Search over pressure for LiPN2 (I-42d). Target isotopically pure lattice thermal conductivity at 300 K: 74.2 W/(m K) ± 2.0 W/(m K). Method PBEsol, program VASP. The available settings are 0, 5, 10, 15 and 20 GPa, and no others can be run.

The starting run, at 0 GPa, yields 42.2 W/(m K). Run one sat at the edge of the available settings and came out too low. With one side left to search, 5 GPa is next. Result: 54.5 W/(m K). Drawing a line through the last two results gives about 13.0 GPa. At 15 GPa the result is 74.1 W/(m K). Close enough to the target of 74.2 W/(m K). Search finished.

All runs described above are listed below in the order they were made.

```
pressure (GPa)  lattice thermal conductivity at 300 K, single isotopes (W/(m K))
0                                                                           42.2
5                                                                           54.5
15                                                                          74.1
```